### Searching among crystals of space group C2/m for a given minimum direct gap

The task is to find, among 11 crystals of space group C2/m, a crystal whose minimum direct gap is 3.0 eV within 0.1 eV. Each candidate is calculated in turn with r2SCAN, using the unnamed plane-wave code.

The table below gives the mean nearest-neighbour distance of each candidate, taken from earlier calculations.

| candidate | mean nearest-neighbour distance (Å) |
|---|---|
| Ce3TiO8 | 2.1881 |
| YNbO4 | 1.9688 |
| Ce3ZrO8 | 2.2653 |
| Sc4Ga3N7 | 2.0986 |
| Hf3GeO8 | 1.9750 |
| Ce3HfO8 | 2.2558 |
| Sc2AlIn2N5 | 2.1789 |
| Si3SnO8 | 1.8014 |
| LaYSc8Ga2N12 | 2.2206 |
| YSc2N3 | 2.2801 |
| YSc8AlGa2N12 | 2.1804 |

We are guided by earlier results for crystals of space group C2/m: within this group, a larger mean nearest-neighbour distance mostly goes with a smaller minimum direct gap. The first candidate is Sc2AlIn2N5, whose minimum direct gap comes out at 2.0 eV. That is too low, so we turn to a crystal with a smaller mean nearest-neighbour distance: Sc4Ga3N7, whose mean nearest-neighbour distance is 2.0986 Å. It gives 1.4 eV. With Sc4Ga3N7 the value has moved the wrong way, which shows that the mean nearest-neighbour distance is not the only factor. We carry on with the search. To bring the value up, we move to YNbO4, whose mean nearest-neighbour distance of 1.9688 Å is smaller. Its result is 4.4 eV. A straight line through the last two results puts the target at a mean nearest-neighbour distance of about 2.0294 Å. Of the candidates left, Hf3GeO8 (1.9750 Å) comes nearest, and it gives 3.0 eV. That matches the target of 3.0 eV, so this crystal is the one sought.